Target for Sc2GeO5 (C2/c): a formation energy of -2.9194 eV/atom, within 0.0600 eV/atom. I vary the share of Sc replaced by Ga and calculate each setting with PBEsol in the unnamed code. Runs are possible at 0, 33.3, 41.7 and 100 % only, so I have to work with those points.

First run at 100 %: -1.8188 eV/atom. With the first run at an end of the range and its value too high, only settings on one side remain. I tried 41.7 % and got -2.4528 eV/atom. Closer, but not there yet. I go on to 0 %, which gives -2.9455 eV/atom. This is close enough to -2.9194 eV/atom, and the search ends.